Question: at which biaxial strain in the (001) plane does the volume per atom of In2PtBi2 (C2/c) reach 26.81 Å³, within 0.05 Å³? The answer is obtained from PET-OMat-S calculations in UPET. Calculations are available only at 0, +1.2, +2.4 and +3.6 %.

At 0 %, the calculation yields 26.50 Å³. It is known that stretching a crystal usually gives it more volume. As the value so far is too low, the search continued with +2.4 %. The result was 27.15 Å³.

A straight line through the last two runs reaches the target at about +1.1 %. The nearest available setting is +1.2 %, which gives 26.82 Å³. This meets the target within the tolerance. No further runs were made.